At which strain along [100] under uniaxial stress does GaAlP2 (P-4m2) have a mean nearest-neighbour distance of 2.3798 Å, within 0.0006 Å? To be answered by rev-vdW-DF2 calculations in CP2K 2026.2. Runs are available only at -1.5, 0, +1.5 and +3 %.

The first calculation, at +3 %, gives 2.3836 Å.

Because stretching a crystal usually moves its atoms apart, a value that is too high calls for a step toward +1.5 %. Run at +1.5 %: 2.3827 Å.

Right direction, not far enough. Next at 0 %: 2.3795 Å.

That meets the tolerance. No further runs needed.

By interpolation, 2.3798 Å falls at roughly +0.14 %.